Tuning the mean nearest-neighbour distance of Mo5Si3 (I4/mcm) by biaxial strain in the (110) plane

I sought the biaxial strain in the (110) plane at which the mean nearest-neighbour distance of Mo5Si3 (I4/mcm) comes to 2.533 Å with a tolerance of 0.002 Å, running PBEsol calculations in VASP at several settings. The available data are limited to the settings 0, +1.5, +3 and +4.5 %.

The run at 0 %, with which I began, gives 2.497 Å. The search has so far produced a value that is too low. As stretching a crystal usually moves its atoms apart, the setting to try next is +1.5 %. Its result is 2.514 Å.

The straight line through the previous two results meets the target near +3.2 %. I chose +3 % as the closest setting and obtained 2.526 Å. On a linear estimate from the last two runs, the target lies at about +3.9 %. The next run was therefore at +4.5 %, which is as close as the settings allow, and it gives 2.533 Å. The result falls within the tolerance, and four runs were enough to reach it.

The table below lists all the runs described above, in the order in which I made them.

| strain (%) | mean nearest-neighbour distance (Å) |
|---|---|
| 0 | 2.497 |
| 1.5 | 2.514 |
| 3 | 2.526 |
| 4.5 | 2.533 |